Take 11 films with (001) faces that contain germanium. We're looking for a work function of 4.513 eV, to within 0.040 eV. We compute one candidate at a time, with PBE in CP2K.

We already know the mean nearest-neighbour distance of each candidate from earlier calculations. Here they are.

| candidate | crystal structure | film | mean nearest-neighbour distance (Å) |
|---|---|---|---|
| TaW2Si2Ge(001) | – | 12 Å, Ta at the surface | 2.6325 |
| Ta3Si3GeSn2(001) | – | 13 Å, Sn at the surface | 2.6526 |
| AlNi3Ge2(001) | – | 9 Å, Al at the surface | 2.3527 |
| AlNi2Ge(001) | – | 10 Å, Ge at the surface | 2.4619 |
| Ta3Si5Ge(001) | – | 13 Å, Si at the surface | 2.5683 |
| Ni2SiGe(001) | – | 12 Å, Ge at the surface | 2.3136 |
| Ti2Al3Ge(001) | – | 12 Å, Ge at the surface | 2.7272 |
| WSiGe(001) | Cmcm | 6.9 Å | 2.5441 |
| GeO2(001) | I4_1/amd | 9.1 Å | 1.9151 |
| CoNi2RuSi2Ge2(001) | – | 9 Å, Ru at the surface | 2.3544 |
| MoGe2(001) | Pnma | 8.5 Å | 2.6037 |

Here is a useful trend. Among films with (001) faces that contain germanium, when the mean nearest-neighbour distance is larger, the work function is mostly smaller. Earlier results show this. We follow it.

Start with GeO2(001). It comes out at 6.891 eV. The value is too high, so we move to a larger mean nearest-neighbour distance. We take WSiGe(001) (2.5441 Å) and get 4.527 eV. That is close enough to 4.513 eV. We are done after two runs.